We want to know the pressure for which the lattice parameter a of NiSi2 (fluorite) comes to 5.3677 Å within 0.0070 Å. Calculations with PET-MAD-S 1.6, carried out in UPET, will tell us. The calculations in this exercise can only be run at the following settings: 0, 4, 8, 12 and 16 GPa.

At 4 GPa, where we start, the calculation gives 5.3294 Å.

Since the value is too low and pressure usually shortens the lattice parameters, there is no need to test settings on the other side. The next run, at 0 GPa, produces 5.3698 Å. This meets the target of 5.3677 Å within the tolerance, and the search is complete.